**Screening crystals of space group P3m1 for a prescribed longitudinal speed of sound**

Which of 9 crystals of space group P3m1 has a longitudinal speed of sound of 3.999 km/s, within 0.100 km/s? Candidates are calculated one at a time with PBEsol in VASP 6.6.1. The table below gives the mean nearest-neighbour distance of each candidate. All values come from earlier calculations.

```
candidate	mean nearest-neighbour distance (Å)
Mg4ZnHgAs4	2.67
Ga3InSb2As2	2.56
Al2PN	2.03
Cd2HgSe3	2.64
Zn2TeSe	2.49
Cd2HgTeS2	2.58
BaTiS3	2.56
MgSnN2	2.05
Al3SbAs2	2.49
```

For crystals of space group P3m1, earlier results link the mean nearest-neighbour distance to the longitudinal speed of sound. Those with a larger mean nearest-neighbour distance mostly have a lower longitudinal speed of sound. The search makes use of this trend.

1. For Cd2HgTeS2, the first candidate, the longitudinal speed of sound is 3.411 km/s.
2. This result is too low, so the next candidate should have a smaller mean nearest-neighbour distance. It is Zn2TeSe, with a mean nearest-neighbour distance of 2.49 Å, and gives 4.014 km/s.

The target is met by Zn2TeSe, at 4.014 km/s. In total, two runs were made.